Search among crystals that contain chlorine for a target density

The task is to pick out, from 12 crystals that contain chlorine, a crystal whose density is 3.63 g/cm³ within 0.20 g/cm³. Candidates are run one after another with PBEsol in Quantum ESPRESSO.

Each candidate's mean atomic mass, known beforehand, is listed below.

| candidate | structure | mean atomic mass (u) |
|---|---|---|
| Y2PBr2Cl | P4/mmm | 67 |
| Pt2NCl | P-4m2 | 110 |
| La10Sn6ICl | P-31m | 126 |
| Cs3Sb2Cl9 | P321 | 69 |
| Cs3GaCl6 | Fm-3m | 68 |
| KClO3 | R3m | 25 |
| Cs2LiScCl6 | R-3m | 53 |
| Sr3AsCl3 | Pm-3m | 63 |
| K5NaMnCl8 | Immm | 37 |
| Cs2ScAuCl6 | P-3m1 | 72 |
| Na2MnCl4 | Pbam | 35 |
| Ca2PCl | R-3m | 37 |

Past results for crystals that contain chlorine: where the mean atomic mass is higher, the density is mostly higher too. Choosing candidates on that basis. Began with Ca2PCl and got 2.48 g/cm³. Result below target. Next candidate Cs2LiScCl6, whose mean atomic mass of 53 u is higher. It gives 3.30 g/cm³. From a linear estimate the target should lie at a mean atomic mass of about 59 u. The nearest candidate still untried is Sr3AsCl3, at 63 u, which gives 3.39 g/cm³. Too low, so next a crystal with a higher mean atomic mass: Cs3GaCl6 (mean atomic mass 68 u), which gives 3.35 g/cm³. Against the rule of thumb, Cs3GaCl6 ends up further from the target. Evidently the mean atomic mass alone does not decide it. Continuing the search. Result below target. Next candidate Cs2ScAuCl6, whose mean atomic mass of 72 u is higher. It gives 4.21 g/cm³. Going to a lower mean atomic mass because the value is too high: Cs3Sb2Cl9, mean atomic mass 69 u, result 3.50 g/cm³. Match found: this is the crystal that was looked for. Search closed.